Searching among crystals that contain titanium for a chosen density of states near the Fermi level

The search covers 10 crystals that contain titanium, with the goal of a density of states near the Fermi level of 0.222 states/eV per atom within 0.040 states/eV per atom. One candidate at a time is calculated with AM05, run in VASP 6.6.1.

The table below gives the mean nearest-neighbour distance of each candidate, taken from earlier calculations.

| candidate | mean nearest-neighbour distance (Å) |
|---|---|
| Ti4C3N (R-3m) | 2.119 |
| TiN (P6_3/mmc) | 2.006 |
| TiMo3 (Cmmm) | 2.686 |
| TiRu (CsCl type) | 2.634 |
| Ti2AlC (R-3m) | 2.288 |
| Ti3Ag (I4/mmm) | 2.778 |
| TiCo2Mo (Cmmm) | 2.572 |
| TiTaN2 (P4/mmm) | 2.141 |
| Ti2SiGe (Immm) | 2.605 |
| TiAl (CsCl type) | 2.733 |

Previous work on crystals that contain titanium indicates that a larger mean nearest-neighbour distance usually accompanies a higher density of states near the Fermi level. This relation helps decide which candidate to try next.

The first calculation, for TiAl, yields a density of states near the Fermi level of 1.163 states/eV per atom.

As the result exceeds the target, we turn to a crystal with a smaller mean nearest-neighbour distance, namely Ti4C3N (2.119 Å), which yields 0.205 states/eV per atom.

This is the crystal the search was looking for, so no further candidates need to be checked.